Sought: one of 13 crystals that contain tungsten with a Young's modulus of 168.2 GPa, within 10.0 GPa. Candidates are calculated one at a time with r2SCAN in the unnamed plane-wave code.

The formation energy of each candidate, known from earlier calculations, is listed below.

```
candidate         formation energy (eV/atom)
TiAl10W (P312)                       -0.1951
TiAlW2 (P4/mmm)                       0.0406
CuIrWMo (Pmm2)                       -0.0177
NbW4Mo (C2/m)                        -0.0530
TaWMo2 (Cmm2)                        -0.0680
Ta2CuW (P4/mmm)                       0.0382
WN (WC type)                         -0.1556
TaW3 (P4_2/mmc)                       0.0654
TaW2 (I4/mmm)                        -0.1185
CuRuW2 (I4/mmm)                       0.2581
NbW2C3 (P-6m2)                       -0.2387
WMoSi2Ge2 (P4mm)                     -0.1614
NbNiWMo (F-43m)                       0.1329
```

The choice is guided by earlier results for crystals that contain tungsten: a higher formation energy usually comes with a lower Young's modulus.

NbW4Mo is calculated first and gives 362.4 GPa. This is too high, so the next candidate has a higher formation energy: NbNiWMo, with 0.1329 eV/atom. It gives 161.3 GPa. That is close enough to the target, and this crystal is the one looked for.